## How to tune the volume per atom of WO3 (ReO3 type) through the biaxial strain in the (111) plane

We look for the biaxial strain in the (111) plane at which WO3 (ReO3 type) has a volume per atom of 13.89 Å³. A result within 0.02 Å³ of this counts as a match. All runs use PBEsol in VASP. It helps to know from the start that runs are possible only at -1.6, -0.8, 0, +0.8 and +1.6 % and at no setting in between.

The search starts at 0 %, where the result is 13.81 Å³.

Let us use what we know from physics. The current value is too low, and stretching a crystal usually gives it more volume. That points us toward +0.8 %, and the calculation gives 13.90 Å³. Because this is within the tolerance, the search is finished after two runs.